Our task concerns Mg2Sn (antifluorite). We look for the biaxial strain in the (001) plane at which its volume per atom is 26.217 Å³, within 0.080 Å³. The calculations use PET-MAD-S 1.6 and run in UPET. Only the following settings can be chosen for a run: -1.5, 0, +1.5 and +3 %.

First we try -1.5 %. We obtain 25.120 Å³.

The current value is too low. Here the physics helps, since stretching a crystal usually gives it more volume. The next setting is therefore +1.5 %. It gives 26.174 Å³. We have hit the target within the tolerance. The search is over.